The aim is to find the biaxial strain in the (001) plane at which PbO2 (rutile) has a density of 9.202 g/cm³, to within 0.020 g/cm³. I use SCAN+rVV10 in VASP. I can run calculations only at the following settings: 0, +1, +2 and +3 %.

I start at 0 % and obtain 9.457 g/cm³. My current result is too high, and stretching a crystal usually lowers its density. I therefore chose +1 % and obtained 9.351 g/cm³. Drawing a straight line through the last two results puts the target near +2.4 %. At +2 %, the nearest setting, I obtain 9.243 g/cm³. Since the last step helped but did not suffice, I go further, to +3 %, and obtain 9.133 g/cm³. I found no setting that works. The target of 9.202 g/cm³ lies between the results for +2 % and +3 %, which are neighbours in the list, yet both miss the tolerance. Closest: +2 %, with 9.243 g/cm³. Linear interpolation puts the target near +2.4 %.